Our goal is an effective hole mass of 2.06 mₑ, within 0.08 mₑ, among 11 crystals of space group Pm. We run rSCAN in VASP 6.6.1 on one candidate at a time. Structure relaxation was done beforehand, using r2SCAN. Here are the band gaps of the candidates, all from earlier calculations.

```json
[
  {"candidate": "Mg3Zn2Cd3S8", "band gap (eV)": 2.40},
  {"candidate": "Si2SnPbO8", "band gap (eV)": 1.27},
  {"candidate": "Zn5HgTe6", "band gap (eV)": 1.17},
  {"candidate": "Mg3Zn2Cd3Te8", "band gap (eV)": 1.60},
  {"candidate": "HfW2SnO10", "band gap (eV)": 1.96},
  {"candidate": "Zn5HgSe6", "band gap (eV)": 1.10},
  {"candidate": "Al2Ga2SbP3", "band gap (eV)": 0.82},
  {"candidate": "Si2GeSnO8", "band gap (eV)": 3.09},
  {"candidate": "In8As5P3", "band gap (eV)": 0.34},
  {"candidate": "HfWO5", "band gap (eV)": 1.84},
  {"candidate": "Mg3Zn2Cd3Se8", "band gap (eV)": 1.75}
]
```

Within crystals of space group Pm, earlier results link the two properties. Crystals with a larger band gap mostly have a larger effective hole mass, and we pick the next candidate with this in mind.

For In8As5P3, the first crystal we try, the result is 0.07 mₑ. Since the result is too low, the next candidate should have a larger band gap. We take HfW2SnO10 (1.96 eV) and get 2.10 mₑ. That matches the target within the tolerance, and the search ends with this crystal.